Using VASP with PBEsol, runs at several settings were made to find the biaxial strain in the (001) plane at which the mean nearest-neighbour distance of Ni7IrSi8 (Cm) is 2.2904 Å, within 0.0009 Å. Only the settings 0, +1, +2 and +3 % were available for the runs.

I started with a run at 0 %, which gives 2.2835 Å. It is known that stretching a crystal usually moves its atoms apart. As the current value was too low, this pointed towards +1 %, and that run returned 2.2902 Å. Since this result lies within the tolerance, the search was complete after two runs.